Which of 12 crystals that contain hafnium has a maximum zone-centre phonon frequency without LO shift of 417.5 cm⁻¹, within 20.0 cm⁻¹? The candidates are calculated one by one with PET-OMat-S in UPET 0.3.1. The mean nearest-neighbour distance of each candidate is known from earlier calculations and is listed below.

| candidate | structure | mean nearest-neighbour distance (Å) |
|---|---|---|
| ScHf3Ti4Si8 | Pm | 2.53 |
| HfTaAlN3 | P3m1 | 2.13 |
| HfBrCl | P4/nmm | 2.79 |
| Hf2NbFeO8 | Cmm2 | 2.03 |
| HfCo2NiSi4 | Pm | 2.35 |
| Hf3Ta2Si | P6_3/mmc | 2.65 |
| HfTiTaAl9 | Fmm2 | 2.72 |
| Sr3HfMn2O9 | P4/mmm | 2.11 |
| Hf5SiN8 | F-43m | 2.01 |
| HfMoS4 | Cmmm | 2.44 |
| Sr2HfPbO6 | P4/mmm | 2.25 |
| Hf3V2CN4 | R-3m | 2.17 |

For crystals that contain hafnium, earlier results indicate that the maximum zone-centre phonon frequency without LO shift is mostly lower where the mean nearest-neighbour distance is larger. The choice of the next candidate follows this.

1. A first calculation for Hf3V2CN4 yields 633.5 cm⁻¹.
2. With the value too high, ScHf3Ti4Si8 is chosen next for its larger mean nearest-neighbour distance of 2.53 Å. Its result is 414.4 cm⁻¹.

This identifies the crystal sought, after two runs.